**Finding a crystal with a chosen minimum direct gap among crystals that contain arsenic**

We look for a crystal with a minimum direct gap of 1.45 eV, give or take 0.07 eV, among 16 crystals that contain arsenic. Each candidate is calculated in turn with PBEsol+D3(BJ) in GPAW. All structures used here were first relaxed with PBEsol. Below are the candidates together with their known mean atomic mass.

| candidate | structure | mean atomic mass (u) |
|---|---|---|
| B6As | R-3m | 19.97 |
| Al4SbAs2P | Pm | 51.31 |
| Cs3As2Cl9 | P-3m1 | 61.97 |
| AlGa2AsP2 | Imm2 | 50.55 |
| Ga6SbAsP4 | Cm | 61.58 |
| Al2InAs2P | P3m1 | 58.27 |
| Al3InSbAs3 | Cm | 67.79 |
| Al2SbAs | R3m | 62.66 |
| Al3GaAsP3 | Cm | 39.81 |
| LiBeAs | P4/nmm | 30.29 |
| Al3SbAs2 | P3m1 | 58.76 |
| Al2AsP | Pmn2_1 | 39.96 |
| MgSiAs2 | I-42d | 50.56 |
| Ga2AsP | P3m1 | 61.34 |
| AlGaAsP | Pmc2_1 | 50.65 |
| Al2GaAsP2 | Imm2 | 43.43 |

In crystals that contain arsenic, as earlier results show, the minimum direct gap mostly decreases as the mean atomic mass becomes higher. This served as our guide in the search. Our first candidate, B6As, gives a minimum direct gap of 2.66 eV. To bring the value down, we take Al2GaAsP2, which has a higher mean atomic mass (43.43 u). This gives 1.45 eV. This is within the tolerance of the target value, so this crystal is the one we wanted and no further candidates need to be checked.